Screening films that contain niobium by surface energy

I am looking for a crystal among 11 films that contain niobium whose surface energy is 3.373 J/m², within 0.100 J/m². Each candidate is calculated in turn with LDA in Quantum ESPRESSO. The following table shows the mean nearest-neighbour distance of the candidates, as obtained in earlier calculations.

| candidate | crystal structure | film | mean nearest-neighbour distance (Å) |
|---|---|---|---|
| NbBO4(110) | I4_1/amd | 8.7 Å | 1.56 |
| TaNbN2(11-20) | P-6m2 | 5.8 Å | 2.09 |
| Ti3NbN4(11-20) | R-3m | 4.5 Å | 2.04 |
| NbSiC2(10-10) | P6_3mc | 13.8 Å | 1.91 |
| LiNbO3(0001) | R-3 | 4.6 Å | 1.89 |
| NaNbO3(11-20) | R3c | 10.8 Å | 1.95 |
| Nb2N(11-20) | P-31m | 7.8 Å | 2.08 |
| Ta2NbN3(010) | Ima2 | 13.4 Å | 2.03 |
| TaNbC2(11-20) | R-3m | 7.8 Å | 2.13 |
| NbP(110) | I4_1md | 5.8 Å | 2.44 |
| NbAlO4(010) | Cmmm | 9.7 Å | 1.88 |

The choice is guided by earlier results for films that contain niobium. In these, crystals with a larger mean nearest-neighbour distance mostly also have a higher surface energy. I start with Ti3NbN4(11-20), which gives 3.205 J/m². The result is below the target. I turn to a crystal with a larger mean nearest-neighbour distance, Nb2N(11-20) (2.08 Å), which gives 3.410 J/m². This is the crystal that was looked for, so the search ends here.